Screening of crystals that contain silicon for a target density

A density of 9.79 g/cm³, within 0.20 g/cm³, is the target for a search among 11 crystals that contain silicon. Each candidate is calculated in turn with PBEsol in VASP 6.6.1.

For every candidate, the mean atomic mass is available in advance, as listed here.

<table>
<tr><th>candidate</th><th>structure</th><th>mean atomic mass (u)</th></tr>
<tr><td>Hf5Si3</td><td>P6_3/mcm</td><td>122.1</td></tr>
<tr><td>TaNbSi4</td><td>Amm2</td><td>64.4</td></tr>
<tr><td>Zr2Ta3Si2C3</td><td>R3m</td><td>81.8</td></tr>
<tr><td>TiPtRuSi2</td><td>I-4m2</td><td>80.0</td></tr>
<tr><td>LaIn3Si2</td><td>P6/mmm</td><td>89.9</td></tr>
<tr><td>VCo8Si2Ge</td><td>Pm</td><td>54.3</td></tr>
<tr><td>SiO2</td><td>P3_121</td><td>20.0</td></tr>
<tr><td>ZrV2MoSi4</td><td>Pmm2</td><td>50.2</td></tr>
<tr><td>Cd2SiGeP4</td><td>I-4</td><td>56.2</td></tr>
<tr><td>Ti2Ni3PdSi2</td><td>Pmm2</td><td>54.3</td></tr>
<tr><td>WSiGe2</td><td>P-4m2</td><td>89.3</td></tr>
</table>

Among crystals that contain silicon, a higher mean atomic mass has mostly gone with a higher density in earlier results. The choice of candidate is guided by this. The search starts with Ti2Ni3PdSi2, which gives 7.25 g/cm³. As the last value lies below the target, Zr2Ta3Si2C3, with a higher mean atomic mass of 81.8 u, follows. It yields 9.69 g/cm³. This is the crystal that was looked for. The search is concluded after two runs.